**Finding the share of N replaced by As at which GaBN2 (P3m1) reaches a target lattice parameter a**

Which share of N replaced by As gives GaBN2 (P3m1) a lattice parameter a of 2.85 Å, allowing 0.04 Å? The answer comes from calculations with PBEsol, run in VASP. Runs can only be done at 0, 33.3, 50, 83.3 and 100 %. Nothing in between is available.

A first run at 33.3 % gives a value of 3.12 Å. This is too high, and a single run does not show which way to go. A second run at 50 % gives 3.25 Å. Wrong direction: the next setting is 0 %, on the opposite side, and it yields 2.87 Å. The target of 2.85 Å is met within the tolerance, and the search finishes after three runs.